# Screening crystals with the rock-salt structure for a target minimum direct gap

Among 10 crystals with the rock-salt structure, which one has a minimum direct gap of 1.58 eV? The tolerance is 0.10 eV. Candidates are calculated one after another with PBE+SOC in FLEUR. All calculations start from structures that PBEsol had already relaxed.

The known mean atomic mass of each candidate is given in the following table.

| candidate | mean atomic mass (u) |
|---|---|
| AlN | 20 |
| TlI | 166 |
| TlBr | 142 |
| TlCl | 120 |
| RbBr | 83 |
| KBr | 60 |
| CsBr | 106 |
| GaN | 42 |
| SrS | 60 |
| PbTe | 167 |

Among crystals with the rock-salt structure, a higher mean atomic mass mostly goes with a smaller minimum direct gap. The search uses this rule to choose the next candidate.

The calculation for RbBr comes first. It yields 4.21 eV. The target is lower than this result. A candidate with a higher mean atomic mass is therefore chosen. TlI, at 166 u, gives 1.65 eV. This crystal meets the requirement. The search ends after two runs.